Search over biaxial strain in the (001) plane for a chosen maximum zone-centre phonon frequency without LO shift of Ga2BP3 (Imm2)

At what biaxial strain in the (001) plane does the maximum zone-centre phonon frequency without LO shift of Ga2BP3 (Imm2) come to 680.43 cm⁻¹ within 3.00 cm⁻¹? I determined this with PBEsol calculations in the unnamed plane-wave code. The available runs cover -3, -1.5, 0, +1.5 and +3 % and nothing in between.

Starting at 0 %, I obtain 695.81 cm⁻¹. The value is too high. With a single run I cannot tell the direction, so I make a second run at -1.5 %, which gives 709.28 cm⁻¹.

Drawing a straight line through the last two results puts the target at about +1.7 %. At +1.5 %, the nearest setting I can use, the result is 681.81 cm⁻¹. That is close enough, so no further runs were needed.